At what strain along [11-20] under uniaxial stress does the volume per atom of Co4Si3Ge (R3) reach 11.225 Å³, within 0.008 Å³? Calculations with SevenNet-0 in SevenNet 0.13.0 answer this. Runs are possible only at -1, 0, +1 and +2 %.

Start at 0 %. This gives 11.248 Å³.

The result is too high, and stretching a crystal usually gives it more volume. So -1 % is the next setting. It yields 11.209 Å³.

Between -1 % and 0 % there is no further setting to try. Their results enclose 11.225 Å³ but lie outside the tolerance. -1 % comes closest, with 11.209 Å³. Interpolating gives roughly -0.6 %.